## Screening crystals that contain nitrogen for a target density

Which of 11 crystals that contain nitrogen has a density of 14.3 g/cm³ within 0.4 g/cm³? Candidates calculated in turn with LAK using VASP.

Candidates with their known mean atomic mass:

| candidate | mean atomic mass (u) |
|---|---|
| PtN2 (Pa-3) | 74.36 |
| ZrTi6N7 (R-3m) | 34.03 |
| Ta4CN3 (Cmmm) | 97.23 |
| Al6AsN5 (P31m) | 25.57 |
| ScN (zinc blende) | 29.48 |
| HfNbCr2N2 (P4mm) | 67.23 |
| Ta3MoN4 (P-6m2) | 86.85 |
| GaIn3N4 (P-4m2) | 58.78 |
| ZnSnN2 (Pmc2_1) | 53.03 |
| YGaN2 (P4/mmm) | 46.66 |
| YInN2 (R-3m) | 57.94 |

Guide for the search: in earlier results for crystals that contain nitrogen, density mostly rises with mean atomic mass, a higher mean atomic mass going with a higher density.

1. Start with YInN2: 6.9 g/cm³.
2. This is too low, so the next candidate has a higher mean atomic mass: Ta4CN3, with 97.23 u. It gives 14.5 g/cm³.

Accepted as the crystal looked for. Total: two runs.